At which share of S replaced by Se does the volume per atom of In2S3 (Cc) reach 29.157 Å³, within 0.200 Å³? Calculations with r2SCAN in the unnamed code answer this. Runs can only be done at 0, 33.3, 66.7, 83.3 and 100 %. Nothing in between is available.

At 0 %, the first calculation yields 26.406 Å³. Run 1 was at an end of the available range. The value was too low. The search continues on the one remaining side. Setting 33.3 % gives 27.475 Å³. From a linear estimate through the last two points, the target lies near 86 %. The closest available setting, 83.3 %, yields 29.143 Å³. The target of 29.157 Å³ is met within the tolerance, and the search finishes after three runs.